# Matching a target transverse speed of sound among crystals that contain niobium

We look for a transverse speed of sound of 2.990 km/s, within 0.050 km/s, among 11 crystals that contain niobium. Each candidate is calculated in turn with PET-MAD-S 1.6 in UPET 0.3.1. For each candidate, the mean nearest-neighbour distance is already available from earlier work. The table lists them.

```
candidate,structure,mean nearest-neighbour distance (Å)
Nb3Al2W3,Pmm2,2.60
HfNbN2,P4/mmm,2.24
TaNb3VN5,R3m,2.15
K6NbVSe8,R3,2.70
NbAl3Cu3Mo,Pm,2.62
NbW3,Fm-3m,2.77
NbMo,CsCl type,2.80
TaNb5N6,Cm,2.22
ZrTi2Nb2N5,R3m,2.18
TaNbW2S5O3,Cm,2.17
Nb6AlPb,Pm-3,2.64
```

Earlier results for crystals that contain niobium show that those with a larger mean nearest-neighbour distance mostly have a lower transverse speed of sound. This guides the choice of the next candidate.

The first candidate is TaNb3VN5, with a transverse speed of sound of 3.057 km/s. The result is too high. We move to a crystal with a larger mean nearest-neighbour distance, TaNbW2S5O3 (2.17 Å), which gives 3.082 km/s. For TaNbW2S5O3 the value went the wrong way. This shows that mean nearest-neighbour distance is only a rough guide, and the search continues. Since the value lies above the target, we take ZrTi2Nb2N5, whose mean nearest-neighbour distance is larger at 2.18 Å. Its result is 3.834 km/s. Against expectation, the result for ZrTi2Nb2N5 is further off. So more than the mean nearest-neighbour distance matters, and we keep searching. Since the value lies above the target, we take Nb3Al2W3, whose mean nearest-neighbour distance is larger at 2.60 Å. Its result is 3.025 km/s. That matches the target 2.990 km/s within the tolerance, and the search ends after four runs.